For AcH2 (fluorite), the volume per atom depends on the strain along [111] under uniaxial stress. Runs with SevenNet-l3i5 in SevenNet 0.13.0 are used to find where it equals 17.11 Å³, within 0.01 Å³. Calculations can be run only at the settings -2.25, -1.5, -0.75 and 0 %.

We begin at 0 %. The result is 17.18 Å³. At this stage the value is too high. Because stretching a crystal usually gives it more volume, the search moves to -0.75 %. The result is 17.14 Å³.

A linear estimate from the last two runs puts the target near -1.31 %. We run at -1.5 %, the closest available setting, and obtain 17.10 Å³. This lies within the tolerance. The search ends here.